Goal: find one of 12 crystals of space group Pc with a band gap of 2.80 eV, within 0.10 eV. Candidates are calculated one by one with r2SCAN in VASP. The crystal structures were relaxed with PBEsol before these calculations.

Candidates and their known mean atomic mass:

| candidate | mean atomic mass (u) |
|---|---|
| Na2BeSiO4 | 18.38 |
| HfWO4 | 71.05 |
| AlGaAg2O4 | 47.06 |
| BaHg2Si2Te7 | 123.99 |
| MgZnO2 | 30.42 |
| HgPdP4 | 71.82 |
| Ta2AsP | 116.95 |
| Bi4SeS | 157.83 |
| HfNbO4 | 55.90 |
| TiSnS4 | 49.14 |
| HfVS4 | 59.61 |
| Mg2SiSnN4 | 31.43 |

Among crystals of space group Pc, a higher mean atomic mass mostly goes with a smaller band gap. Earlier results show this, and the search uses it.

The search begins with BaHg2Si2Te7, which gives 0.19 eV. Below the target, so we move to a lower mean atomic mass. HfNbO4 has 55.90 u and gives 0.00 eV. Against the rule of thumb, HfNbO4 moved away from the target. Other factors than mean atomic mass matter too. We go on. As the result falls short of the target, the next candidate has a lower mean atomic mass. This is Na2BeSiO4, at 18.38 u, which gives 5.30 eV. A straight line through the last two results points to a mean atomic mass of about 36.08 u. So Mg2SiSnN4, with 31.43 u, is next. This gives 2.83 eV. This crystal is the match. The search took four runs.